## Mo4SeS7 (Cm): solving for the strain along [010] under uniaxial stress that yields a given band gap

Goal of this workflow: a band gap of 0.83 eV (within 0.01 eV) for Mo4SeS7 (Cm), reached by adjusting the strain along [010] under uniaxial stress. Each run is an r2SCAN+D3(BJ) calculation in GPAW 26.7.0. Only the following settings are available for runs: 0, +0.5, +1 and +1.5 %.

The first run, at 0 %, gives 0.91 eV.

With the first run at the end of the range already too high, every remaining candidate lies on one side. The workflow picks +1 % and obtains 0.83 eV. That is close enough to 0.83 eV, and the search ends after two runs.